# Pressure needed for a chosen minimum direct gap in ZrPbSeO2 (P4/mmm)

Goal: find the pressure that gives ZrPbSeO2 (P4/mmm) a minimum direct gap of 1.01 eV, to within 0.01 eV. Each run is a PBEsol calculation in the unnamed code. The search is limited to 0, 3, 6 and 12 GPa. Runs at other settings are not possible.

Starting at 12 GPa yields 0.79 eV. After a first run at the end of the range that came out too low, only one direction is left. 3 GPa gives 0.95 eV. The linear estimate is about -0.4 GPa. We use 0 GPa, the nearest setting, and obtain 1.01 eV. The value is close enough. The search ends after three runs.